**Setting the density of MgO (rock salt) by adjustment of the share of Mg replaced by Zn**

We seek the share of Mg replaced by Zn at which MgO (rock salt) attains a density of 4.40 g/cm³, within 0.10 g/cm³, using rigid-ion Morse calculations in LAMMPS. Calculations are, however, available only at 0, 25, 50 and 75 %, so the answer must be drawn from these settings alone.

The calculation at 0 % returns 3.51 g/cm³.

At the extreme setting tried first, the value came out too low. This leaves only the settings on one side of it, and of these 50 % is the next to be tried, yielding 5.44 g/cm³.

On a linear estimate, the target should be met at approximately 23 %. The closest setting on offer is 25 %, and there the result is 4.46 g/cm³.

This falls within the tolerance, and the search concludes after three runs.